### Crystals that contain aluminium screened for formation energy

The task is to identify which of 11 crystals that contain aluminium has a formation energy within 0.09 eV/atom of −2.46 eV/atom, calculating the formation energy with SevenNet-0 in SevenNet for one candidate at a time. The candidates and their volumes per atom, as obtained in earlier calculations, are as follows.

| candidate | volume per atom (Å³) |
|---|---|
| Y6AlN7 (C2/m) | 14.02 |
| ScAlIn2O6 (R3) | 11.63 |
| AlFe2Si (Heusler) | 11.01 |
| Al2PN (P3m1) | 14.90 |
| Al3CoCu (P3m1) | 14.16 |
| VMnZnAl9 (P-6m2) | 15.52 |
| TaAlO4 (Pbcn) | 10.28 |
| Al3Si5N9O (Pbcm) | 10.46 |
| AlIn5P6 (Pm) | 25.42 |
| Li3Al2GaO6 (C2/m) | 8.59 |
| Y2Al8Co (P4/mmm) | 18.01 |

Earlier results show a trend for crystals that contain aluminium. Those whose volume per atom is larger mostly have a higher formation energy, and this guides the selection. The search begins with Y6AlN7, which gives −1.56 eV/atom. Above target, so the search moves to Al3Si5N9O, with a smaller volume per atom (10.46 Å³), and obtains −1.14 eV/atom. The result for Al3Si5N9O moved away from the target, against the rule of thumb, so the volume per atom is not all that counts. The search continues. Since the value is above the target, the next candidate has a smaller volume per atom: Li3Al2GaO6 at 8.59 Å³, giving −2.50 eV/atom. This value matches the target of −2.46 eV/atom within the tolerance, so the search ends with this crystal.